**Adjustment of biaxial strain in its plane to a target film height in PtSe2 (single layer)**

The question is at which biaxial strain in its plane the film height of PtSe2 (single layer) reaches 2.457 Å, within 0.009 Å. It is answered by calculations with r2SCAN in GPAW. At settings other than 0, +1.2, +2.4 and +4.8 %, no runs could be done.

The first run, at 0 %, gives 2.640 Å. The first run was made at one end of the available range of settings, and its value was too high. Only settings on one side therefore remain, and the next run, at +2.4 %, gives 2.548 Å.

A straight line fitted through the two latest points meets the target near +4.8 %. The closest setting available, +4.8 %, yields 2.459 Å. This result is close enough to the target of 2.457 Å, so the search stops here, after three runs in total.